Search for TaCo3CuW (R3m): at what biaxial strain in the (0001) plane is the density equal to 13.368 g/cm³, within 0.010 g/cm³? Each run is a MACE-MPA-0 calculation in MACE 0.3.16. Runs are available only at -0.5, 0, +0.5 and +1 %.

Starting at 0 % gives 13.308 g/cm³. The value is too low, and stretching a crystal usually lowers its density. So -0.5 % comes next. It gives 13.371 g/cm³. That is close enough to 13.368 g/cm³. Search done after two runs.